This memo sets out a search among 11 crystals of space group I-4m2 that contain tellurium for an effective hole mass of 0.645 mₑ within 0.020 mₑ, calculating one candidate at a time with PBEsol in GPAW. Earlier calculations give the following values of band gap for the candidates.

| candidate | band gap (eV) |
|---|---|
| Mg3TeSe2 | 2.0 |
| KLiMgTe2 | 2.2 |
| Zn3Te2S | 1.0 |
| Zn3TeSe2 | 1.0 |
| Zn8Te4SeS3 | 0.9 |
| Zn2CdTe2Se | 0.8 |
| Zn3Te2Se | 1.1 |
| Mg3ZnCd4Te8 | 1.2 |
| Cd3Te2S | 0.5 |
| KLiHgTe2 | 0.6 |
| KLiCdTe2 | 1.4 |

Earlier results for crystals of space group I-4m2 that contain tellurium show that those with a larger band gap mostly have a larger effective hole mass. This guides the choice of candidates.

The first calculation, for Zn3TeSe2, yields 0.201 mₑ.

This is below the target, so a crystal with a larger band gap was chosen next: KLiMgTe2, whose band gap is 2.2 eV. It gives 0.653 mₑ.

This is the crystal sought, and the search ends after two runs.